# Which biaxial strain in the (001) plane brings the minimum direct gap of HfTiPb2O6 (Fm-3m) to a set value?

Which biaxial strain in the (001) plane gives HfTiPb2O6 (Fm-3m) a minimum direct gap of 2.34 eV, to within 0.01 eV? Runs with PBE in GPAW settle the question. You start from structures that were already relaxed with PBEsol. You can run the calculation only at 0, +0.75, +1.5 and +2.25 %.

The search begins at 0 %, which gives 2.53 eV.

The first value is too high, and the setting behind it already lies at the edge of the range. The remaining candidates all lie on one side, and +0.75 % comes next. It yields 2.43 eV.

A straight line through the last two runs reaches the target at about +1.43 %. The nearest available setting is +1.5 %, which gives 2.34 eV.

That meets the target within the tolerance. The search ends here, after three runs.